### Search among crystals of space group P-43m for a wanted volume per atom

The task was to find which of 12 crystals of space group P-43m had a volume per atom of 32.387 Å³, within 0.900 Å³. The volume per atom was calculated with PBEsol in the unnamed code for one candidate at a time. The table below gives the mean atomic mass of every candidate, which was known beforehand.

| candidate | mean atomic mass (u) |
|---|---|
| GaAl3N4 | 25.84 |
| Mg3HgTe4 | 97.99 |
| VCu3S4 | 46.23 |
| ScB3N4 | 16.68 |
| TaCu3S4 | 62.48 |
| Zn4Te3Se | 90.41 |
| AlGa7Pt4 | 107.95 |
| Mg3Cu3As4 | 56.32 |
| ZnCd3Te4 | 114.13 |
| NbCu3S4 | 51.47 |
| Be4Se3O | 36.12 |
| Ga4Sb3N | 82.27 |

Previous results for crystals of space group P-43m pointed to a larger volume per atom in those with a higher mean atomic mass, and this served as the guide for the search.

The search began with AlGa7Pt4. Its volume per atom was calculated as 17.227 Å³. With the result too low, we chose ZnCd3Te4, whose mean atomic mass of 114.13 u was higher. Its calculation gave 32.493 Å³. With this result close enough to 32.387 Å³, the search among the crystals was complete.